**Computational search for a given formation energy in crystals of space group Fm-3m**

From a set of 9 crystals of space group Fm-3m, a crystal with a formation energy of -0.589 eV/atom, within 0.090 eV/atom, is to be found by successive PBEsol calculations with the unnamed plane-wave code.

The mean atomic mass of each candidate, known beforehand, is listed below.

| candidate | mean atomic mass (u) |
|---|---|
| VMo3 | 84.70 |
| Cs2SnF6 | 55.39 |
| Zr6AlSnC2 | 71.71 |
| Mg2TaAlO6 | 35.25 |
| ScMn2SbO6 | 37.26 |
| Cs2SiF6 | 45.32 |
| La2FeSnS6 | 64.47 |
| Ba2TiSnO6 | 53.72 |
| Cs2GeF6 | 50.27 |

Earlier results for crystals of space group Fm-3m show that a higher mean atomic mass mostly goes with a higher formation energy, and this trend is used to guide the choice of candidates.

The first candidate, ScMn2SbO6, yields a formation energy of -1.500 eV/atom. As the result is too low, Cs2GeF6 is calculated next, its mean atomic mass of 50.27 u being higher. It yields -2.811 eV/atom. The value obtained for Cs2GeF6 does not follow the expected trend, suggesting that factors other than mean atomic mass play a role. Further candidates are calculated. As the result is too low, Zr6AlSnC2 is calculated next, its mean atomic mass of 71.71 u being higher. It yields -0.614 eV/atom. This result is within the tolerance, so this crystal was identified as the one sought.